## Finding the thickness of a film with (110) faces that gives ZnS (zinc blende) a chosen minimum direct gap

The question here is at which thickness of a film with (110) faces the minimum direct gap of ZnS (zinc blende) reaches 4.14 eV, within 0.04 eV. We answer it with GLLB-SC calculations in GPAW. The structures used here come from an earlier relaxation with PBEsol. The available settings are limited to 3.8, 7.6, 11.4 and 15.1 Å.

We start at 3.8 Å and get 4.99 eV.

The value from the first run, made at one end of the range of settings, is too high. The remaining candidates all lie on one side of it. Taking 7.6 Å next, we get 4.37 eV.

The last step went the right way but not far enough, so we go on to 15.1 Å. It gives 4.05 eV.

Between 7.6 Å and 15.1 Å the value passes the target. Trying 11.4 Å, inside that range, we get 4.16 eV.

This lies within the tolerance around the target of 4.14 eV, and the search stops after four runs.